For MgZnCd2O4 (Amm2), we search for the share of O replaced by S that yields a Debye temperature of 237.52 K within 1.00 K, running PBE calculations in the unnamed plane-wave code. Only the settings 0, 50, 75 and 100 % enter the calculations, so the answer must come from among them.

Starting at 100 %, we find 234.59 K. The initial run, at the extreme setting, undershoots. Since nothing lies further out, the search continues inward with 75 %, which returns 237.78 K. This meets the target of 237.52 K within the tolerance, so no further runs are needed. Interpolation between the runs puts exactly 237.52 K at about 77.0 %.